Picking one of the crystals that contain nitrogen by its effective electron mass

The question: which of 11 crystals that contain nitrogen has an effective electron mass of 0.689 mₑ, within 0.010 mₑ? The effective electron mass is calculated with PBEsol in the unnamed code, one candidate at a time. Earlier calculations give the minimum direct gap of each candidate. The table lists these values.

```
candidate   structure  minimum direct gap (eV)
AlGa3InN5         R3m                      0.8
Al2Ga2InN5       Imm2                      1.5
AlGa2N3         I-4m2                      2.4
Si5GeN8            Pm                      4.1
Si3GeSeN4O         P1                      3.6
Zr3Si3N8          P-6                      2.1
YGa2InN4         P3m1                      0.8
Sr2NF           Fd-3m                      1.4
Y2ScInN4         C2/m                      1.4
Ga3AlN4            Cm                      2.4
B6PN5            P31m                      3.4
```

We know something from earlier results. In crystals that contain nitrogen, the effective electron mass is mostly larger when the minimum direct gap is larger. The search uses this.

We calculate Sr2NF first. Its effective electron mass is 0.344 mₑ. Too low. The next choice is Si3GeSeN4O, whose minimum direct gap is larger, at 3.6 eV. Its result is 0.682 mₑ. This is the crystal we wanted. No further candidates are needed.